**Matching a wanted defect formation energy within a set of germanium vacancies in crystals that contain nitrogen**

We want to find, among 13 germanium vacancies in crystals that contain nitrogen, a crystal whose defect formation energy is 6.7 eV, allowing 0.2 eV. The defect formation energy is calculated for one candidate after another with PET-OMat-S in UPET. From earlier calculations we already know the maximum shift of a host atom of every candidate. They are collected here.

```
candidate	crystal structure	defect	max. shift of a host atom (Å)
Si3Ge3N8	P-6	Ge vacancy, cell of 27 atoms	0.196
SiGe5N8	Pm	Ge vacancy (site 2 of 5), cell of 27 atoms	0.132
Zr3Ge3N8	C2	Ge vacancy (site 2 of 2), cell of 27 atoms	1.082
Ge3N4	P6_3/m	Ge vacancy, cell of 41 atoms	0.256
Hf3Ge3N8	Imm2	Ge vacancy (5-fold site), cell of 27 atoms	0.755
Ge5SnN8	Pm	Ge vacancy (site 4 of 5), cell of 27 atoms	0.368
Si2Ge3SnN8	R3m	Ge vacancy, cell of 27 atoms	0.220
HfSi3Ge2N8	C2	Ge vacancy, cell of 27 atoms	1.203
Ge4SN4O	Cm	Ge vacancy (4-fold site), cell of 29 atoms	0.352
Ge2SiN4	Pm	Ge vacancy (site 4 of 4), cell of 27 atoms	0.228
Mg2SiGeN4	P2_1	Ge vacancy, cell of 31 atoms	0.301
Ge3Sn3N8	R3	Ge vacancy, cell of 27 atoms	0.683
Si2GeN4	Pm	Ge vacancy (site 1 of 2), cell of 27 atoms	0.143
```

Earlier results for germanium vacancies in crystals that contain nitrogen show that those with a larger maximum shift of a host atom mostly have a lower defect formation energy, and this guides the choice.

For the Ge vacancy in Si3Ge3N8, the first candidate, the defect formation energy is 8.8 eV. Since the value is too high, we pick a candidate with a larger maximum shift of a host atom. That is the Ge vacancy in Ge3Sn3N8, at 0.683 Å, which yields 6.8 eV. This crystal satisfies the requirement, and we can stop after two runs.